### The uniaxial strain along x that gives AlN (wurtzite) a chosen volume per atom

This search looks for the uniaxial strain along x that brings the volume per atom of AlN (wurtzite) to 10.28 Å³. A deviation of up to 0.02 Å³ is accepted. All runs use LDA in the unnamed plane-wave code. The set of possible settings was limited to 0, +0.6, +1.2, +1.8, +2.4 and +3 %.

Run one is at 0 %, with a result of 10.21 Å³. The value obtained so far is too low. Since stretching a crystal usually gives it more volume, the search moves to +0.6 %. This run gives 10.27 Å³. The result is within the tolerance. No further runs are needed.